## Volume per atom among crystals that contain vanadium

The aim is to identify, among 12 crystals that contain vanadium, a crystal whose volume per atom is 10.5 Å³ within 0.2 Å³. Calculations with PET-MAD-S 1.6 in UPET are performed on one candidate at a time. Each candidate's mean atomic mass has been determined previously and is shown below.

```
candidate          mean atomic mass (u)
NbVSi2 (Immm)                     50.00
Sr2VInO6 (P4/mmm)                 43.70
ZrTi2VC4 (Pmmm)                   35.74
Nb2VCN2 (C2)                      46.13
ZrTiVSi3 (Amm2)                   45.71
VAu3 (P4/mmm)                    160.46
Ta3VSe10 (Amm2)                   98.82
NbVCN (P-6m2)                     42.47
TiVGe4 (F222)                     64.89
TiVWC2 (R3m)                      61.33
V2W3 (C2/m)                      130.68
V2NO (P4/mmm)                     32.97
```

Among crystals that contain vanadium, previous calculations indicate that a higher mean atomic mass generally accompanies a larger volume per atom. The search is directed accordingly. Starting with NbVSi2, the calculated volume per atom amounts to 14.4 Å³. Since the value exceeds the target, the search turns to a crystal with a lower mean atomic mass, namely V2NO (32.97 u). The result is 8.8 Å³. The last two results, taken along a straight line, suggest a mean atomic mass near 38.14 u. Among those not yet calculated, ZrTi2VC4 comes closest at 35.74 u. Its result is 10.6 Å³. The result matches the target of 10.5 Å³, so this crystal is the one sought, found after three runs.